Calculations with PBE in VASP 6.6.1 are performed on one candidate at a time to find which of 13 crystals of space group P3m1 that contain phosphorus has a density of 2.740 g/cm³, within 0.100 g/cm³. The table below lists the known mean atomic mass of each candidate.

```
candidate  mean atomic mass (u)
AlGa2P3                    43.2
SiP5                       30.5
GaIn2P3                    65.4
ScB2P3                     26.6
Ga4PN3                     44.0
Al3BP4                     27.0
Ga2AsP                     61.3
Ga2InP3                    57.9
In3BiP2                   102.6
Al5BP6                     27.6
In2BiP                    117.4
Ga3PN2                     44.7
AlB3P4                     22.9
```

Among crystals of space group P3m1 that contain phosphorus, a higher mean atomic mass has been found in earlier results to go mostly with a higher density, and the selection was guided accordingly. A value of 5.569 g/cm³ is found for the first candidate, In3BiP2. The result lies above the target. Accordingly, SiP5, whose mean atomic mass of 30.5 u is lower, is calculated next and gives 3.101 g/cm³. The value is too high, and AlB3P4, having a lower mean atomic mass of 22.9 u, is therefore examined. It gives 2.769 g/cm³. The target of 2.740 g/cm³ is reached within the tolerance, and the search was completed after three runs with this crystal.